Which of the films with (110) faces that contain chlorine has the wanted band gap

Using PBE in Quantum ESPRESSO 7.5, we calculate the band gap of candidates from a set of 9 films with (110) faces that contain chlorine, one at a time, until one lies within 0.1 eV of 2.9 eV. For each candidate, the mean nearest-neighbour distance is known from previous calculations:

```
candidate      crystal structure                              film  mean nearest-neighbour distance (Å)
CsTlICl(110)                P4mm                            10.6 Å                                 3.21
CsKSnCl6(110)              F-43m                            14.9 Å                                 2.70
Rb2BrCl(110)              P4/mmm                             5.8 Å                                 3.40
AgCl(110)              rock salt                            11.9 Å                                 2.70
KCl(110)               CsCl type                            10.8 Å                                 3.28
GeSnCl(110)                    –  9 Å, H-capped, Cl at the surface                                 2.41
BaCl2(110)              fluorite                            10.3 Å                                 3.09
Cs3K2Cl5(110)             P4/mmm                            11.5 Å                                 3.37
CsCl(110)              rock salt                             7.5 Å                                 3.46
```

Within films with (110) faces that contain chlorine, earlier results link the two properties. Crystals with a larger mean nearest-neighbour distance mostly have a larger band gap, and we pick the next candidate with this in mind.

For CsCl(110), the first crystal we try, the result is 3.9 eV. That is too high, so we move to a crystal with a smaller mean nearest-neighbour distance: CsTlICl(110), at 3.21 Å. It gives 2.9 eV. This crystal meets the target of 2.9 eV within the tolerance, so we stop after two runs.